### Finding a crystal with a given minimum direct gap among crystals of three elements

The question here is which of 12 crystals of three elements has a minimum direct gap of 6.7 eV, to within 0.3 eV. We calculate the minimum direct gap for one candidate at a time with HSE06 in PySCF. The crystal structures were relaxed beforehand with LDA.

The mean atomic mass of all candidates is already available, as shown in the following table.

```
candidate         structure  mean atomic mass (u)
BaHI                 P4/nmm                 88.41
RbCaCl3    cubic perovskite                 46.38
CdZnS2                P-4m2                 60.48
In2SbP                P-4m2                 95.59
CsCaCl3    cubic perovskite                 55.87
AgAuS                  Cmcm                112.30
CuSbBr4                P2/m                 84.15
ZnHg3Te4              P-4m2                147.19
In4SbP3               P-43m                 84.25
CuSbCl4                P2/m                 54.52
BaZrO3     cubic perovskite                 55.31
SnPbTe2                R-3m                145.28
```

The choice is guided by earlier results for crystals of three elements, in which candidates with a higher mean atomic mass mostly have a smaller minimum direct gap.

1. We start with BaHI, which gives 3.8 eV.
2. Too low, then, so we look for a lower mean atomic mass and pick RbCaCl3 (46.38 u). The result is 6.8 eV.

This is the crystal we were looking for, so the search ends here.